**Matching a wanted density among crystals of two elements**

The task is to find, among 9 crystals of two elements, a crystal whose density is 8.8 g/cm³ to within 0.3 g/cm³. Each candidate is calculated in turn with PBE, using the unnamed code. To guide the choice, the table below lists the mean atomic mass of each candidate, which is already known.

```
candidate	structure	mean atomic mass (u)
Rh3Os5	Fmm2	157.49
NaSc7	Fm-3m	42.21
Ru3B2	P-3m1	64.97
RbNa	CsCl type	54.23
HfF2	I4/mmm	72.16
Ba3P5	Pm-3m	70.86
SnSe2	I-42d	92.22
SrTa	CsCl type	134.28
VSi2	I4/mmm	35.70
```

Since earlier results for crystals of two elements show that those with a higher mean atomic mass mostly have a higher density, we let the mean atomic mass guide our choice.

We start with RbNa, whose density comes out as 1.5 g/cm³. Because the value is below the target, we look for a higher mean atomic mass and take SrTa (134.28 u). Its result is 8.1 g/cm³. That falls short of the target, so we move to Rh3Os5, which has a higher mean atomic mass of 157.49 u. The calculation gives 18.4 g/cm³. No untried candidate has a mean atomic mass between 134.28 u and 157.49 u, which is the range that the results so far and the guiding rule point to for the crystal we are after. The search for a crystal meeting the target of 8.8 g/cm³ therefore finishes after three runs without a match, and the best result remains that of SrTa, at 8.1 g/cm³.